Target formation energy within crystals that contain vanadium

Among 12 crystals that contain vanadium, the search looks for a formation energy of -1.408 eV/atom, within 0.100 eV/atom. Each candidate is calculated in turn with r2SCAN in VASP. Candidates and their mean nearest-neighbour distance, known from earlier calculations:

```
candidate  structure  mean nearest-neighbour distance (Å)
Ti2VCN2         P3m1                                2.087
HfVRu2O8       P-4m2                                1.947
VCu3Se4        I-42m                                2.351
VWO4            Pnc2                                1.947
Rb2NbVO6       Fm-3m                                2.107
HfVO4           R-3m                                2.071
TiVGe2          Pmmm                                2.575
Zr2VWO8         Cmmm                                1.983
Ti2TaVSi4       Pmmm                                2.541
Ti2VMoSi4       Pmmm                                2.518
Ta2Nb2VN5      P-6m2                                2.191
VW2MoSi8        P2/m                                2.565
```

The choice is guided by earlier results for crystals that contain vanadium: where the mean nearest-neighbour distance is larger, the formation energy is mostly higher as well.

1. Ti2TaVSi4 is run first and yields -0.397 eV/atom.
2. Too high, so next is VCu3Se4, with its smaller mean nearest-neighbour distance (2.351 Å). It comes out at -0.435 eV/atom.
3. That is too high, so a crystal with a smaller mean nearest-neighbour distance is next: Rb2NbVO6, at 2.107 Å. It gives -2.464 eV/atom.
4. The last two results, on a straight line, call for a mean nearest-neighbour distance near 2.234 Å. Ta2Nb2VN5 comes closest with 2.191 Å and gives -1.335 eV/atom.

This crystal is the one looked for, found after four runs.